Among 11 crystals of the CsCl type, the one with a mean nearest-neighbour distance of 2.6352 Å, within 0.0400 Å, was sought by calculating one candidate after another with PBE in Quantum ESPRESSO. The following table gives the known mean atomic mass of each candidate.

```json
[
  {"candidate": "ZrNi", "mean atomic mass (u)": 75},
  {"candidate": "RbI", "mean atomic mass (u)": 106},
  {"candidate": "AlFe", "mean atomic mass (u)": 41},
  {"candidate": "LiPt", "mean atomic mass (u)": 101},
  {"candidate": "TiNb", "mean atomic mass (u)": 70},
  {"candidate": "SrHg", "mean atomic mass (u)": 144},
  {"candidate": "TiAu", "mean atomic mass (u)": 122},
  {"candidate": "RuGe", "mean atomic mass (u)": 87},
  {"candidate": "NiSi", "mean atomic mass (u)": 43},
  {"candidate": "MnGa", "mean atomic mass (u)": 62},
  {"candidate": "LiAg", "mean atomic mass (u)": 57}
]
```

For crystals of the CsCl type, previous results indicate that the mean nearest-neighbour distance is mostly larger when the mean atomic mass is higher, and the search made use of this.

1. The search begins with ZrNi, which gives a mean nearest-neighbour distance of 2.7811 Å.
2. Since the result lies above the target, the next candidate has a lower mean atomic mass. It is MnGa, at 62 u, and it gives 2.6424 Å.

This is the crystal the search was looking for, so no further candidates were examined.